Finding the pressure that gives ZrHfPb2O6 (P4/mmm) a target density

We ask at which pressure the density of ZrHfPb2O6 (P4/mmm) reaches 9.818 g/cm³, within 0.040 g/cm³, and answer with LDA calculations in VASP. Runs are available at 0, 4, 8, 12 and 16 GPa and at no other setting.

Our first run uses 4 GPa and returns 9.619 g/cm³. With the value too low, the study turns to the side that the physics favours, because pressure raises the density. It runs 8 GPa and obtains 9.803 g/cm³. The result lies within the tolerance, which ends the search after two runs.